**Searching among crystals that contain yttrium for a crystal with a chosen volume per atom**

This search looks among 10 crystals that contain yttrium for a volume per atom of 21.1 Å³ within 0.8 Å³. Each candidate is calculated in turn with LAK in VASP.

Each candidate comes with a known mean atomic mass, listed here.

| candidate | mean atomic mass (u) |
|---|---|
| YScAlN3 (P3m1) | 33.8 |
| KYSO (Pmm2) | 44.0 |
| YGaN2 (P4/mmm) | 46.7 |
| Y6ScInN8 (R-3m) | 50.3 |
| YAl10InN12 (P-1) | 26.7 |
| YGa2 (P6/mmm) | 76.1 |
| YCuS2 (P-4m2) | 54.1 |
| YBi2 (Cmce) | 169.0 |
| YSc2AlO6 (R3) | 30.2 |
| YSb (rock salt) | 105.3 |

The choice of candidates draws on earlier results for crystals that contain yttrium, in which those with a higher mean atomic mass mostly show a larger volume per atom.

1. Starting with YAl10InN12, the calculation gives 9.3 Å³.
2. Since the result is too low, YGa2 is chosen next for its higher mean atomic mass of 76.1 u, and it gives 21.5 Å³.

Being within the tolerance, this crystal concludes the search.